Calculations with UPET 0.3.1 at the PET-OMat-S level are applied to 10 crystals that contain selenium, one at a time, to find a crystal whose Debye temperature is 258 K within 5 K. The following table records the mean atomic mass, already known for every candidate.

| candidate | mean atomic mass (u) |
|---|---|
| Pt8SeS7 (P1) | 116.50 |
| MgZn2CdSe4 (P-42m) | 72.92 |
| NaAgSe (P4/nmm) | 69.94 |
| Hg4Se3S (P3m1) | 133.92 |
| Cd6Te3SeS2 (P31m) | 100.03 |
| NiSe (NiAs type) | 68.83 |
| Pb6Te2SeS3 (P2/m) | 139.46 |
| InCuSeS (Cc) | 72.35 |
| MgPbTeSe (P3m1) | 109.52 |
| Be6Te5Se (Cm) | 64.25 |

Earlier results for crystals that contain selenium show that those with a higher mean atomic mass mostly have a lower Debye temperature, and this trend guided the choice of candidates.

The first calculation, for Cd6Te3SeS2, returns 169 K. The value lies below the target, which points to a candidate whose mean atomic mass is lower. For Be6Te5Se, with 64.25 u, the result is 342 K. Joining the last two results by a straight line suggests a mean atomic mass near 81.62 u. The nearest remaining candidate is MgZn2CdSe4, with 72.92 u, for which the result is 241 K. On a linear estimate from the two latest results, the target corresponds to a mean atomic mass of roughly 71.46 u, so InCuSeS (72.35 u), the closest of those left, is calculated next and yields 246 K. As the result falls short of the target, the search turns to a crystal with a lower mean atomic mass, namely NiSe (68.83 u), and obtains 260 K. As this result meets the target within the tolerance, this crystal is the one being looked for, and the search was complete after five runs.